# Steering K2SnO3 (Pnma) towards a target formation energy through the share of Sn replaced by Si

The aim here is to find the share of Sn replaced by Si at which K2SnO3 (Pnma) has a formation energy of -2.1849 eV/atom, give or take 0.0300 eV/atom, using calculations with SevenNet-0+D3(BJ) in SevenNet. The choice is limited, as the calculations can be carried out only at 0, 25, 50, 75 and 100 %.

Starting at 50 %, we obtain -2.0397 eV/atom. The result lies above the target. To learn which way to move, we need a second point, so the next run is at 0 %. It comes out at -1.7742 eV/atom.

On a straight line through the last two points, the target falls at about 77 %. The closest setting we can use is 75 %, and it yields -2.1949 eV/atom. That lies within the tolerance, and no further runs are needed.